The aim is to find, among 13 crystals of the NiAs type, a crystal with a volume per atom of 23.5 Å³ within 0.6 Å³. Candidates are calculated one after another with PET-MAD-S 1.6 in UPET 0.3.1. For every candidate, the mean atomic mass is known in advance and given below.

```
candidate  mean atomic mass (u)
HfP                       104.7
PdS                        69.2
BP                         20.9
InBi                      161.9
InP                        72.9
NbAs                       83.9
TaP                       106.0
InAs                       94.9
HgTe                      164.1
InSe                       96.9
InSb                      118.3
AgSn                      113.3
InN                        64.4
```

Within crystals of the NiAs type, those with a higher mean atomic mass have mostly shown a larger volume per atom in earlier results, and this guides the search. The first candidate is HfP, and its volume per atom comes out as 18.1 Å³. Since the value is too low, we turn to AgSn, with a higher mean atomic mass of 113.3 u. The result is 23.2 Å³. After two runs, the answer is AgSn, whose value of 23.2 Å³ agrees with the target of 23.5 Å³.